The question is at which strain along [0001] under uniaxial stress the uniaxial stress of AlIn6Sb7 (R3m) reaches -1.407 GPa, within 0.100 GPa. Calculations with PET-OMAD-S in UPET 0.3.1 answer it. The only settings that can be computed are -2, -1, +1 and +2 %.

At +2 %, the first run gives 1.358 GPa.

The current value is too high. From physics, more stretching needs more tensile stress. The search therefore moves to -1 %. This run gives -0.726 GPa.

Drawing a straight line through the last two results gives about -2.0 % for the target. The nearest setting available is -2 %. It yields -1.372 GPa.

This value is close enough to -1.407 GPa. The search ends after three runs.